Which share of Ge replaced by Si gives NiPd3Pt2Ge3 (Pm) the lattice parameter c we want?

The task is to find the share of Ge replaced by Si at which NiPd3Pt2Ge3 (Pm) has a lattice parameter c of 6.54 Å, within 0.01 Å. I use PBEsol in VASP for the calculations. Keep in mind that the calculations cover just 0, 33.3, 66.7 and 100 %. Values in between were not computed.

My first run, at 66.7 %, gives 6.40 Å. Too low, but from one point I do not know which way to move. A second run at 100 % gives 6.34 Å. Since the last step went the wrong way, I go to the other side, to 33.3 %, and obtain 6.47 Å. I keep going the same way, to 0 %, since the last step was right but too short. It yields 6.54 Å. This meets the target of 6.54 Å within the tolerance, and the search stops.